Calculations with PBE+D3(BJ) in the unnamed plane-wave code were run to find the pressure that brought the mean nearest-neighbour distance of HfSn3S8 (P-4m2) to 2.466 Å within 0.002 Å. The calculations could be set up at 0, 1.5, 3, 4.5 and 6 GPa and at no other settings.

At 0 GPa, the initial run yielded 2.490 Å. It was known that pressure usually brings the atoms closer together. As the current value was too high, the search moved to 1.5 GPa, which gave 2.482 Å.

A straight-line estimate through the last two results gave roughly 4.5 GPa. Rounded to the nearest available setting, 4.5 GPa, this yielded 2.466 Å. The result met the target of 2.466 Å within the tolerance, so no further runs were made.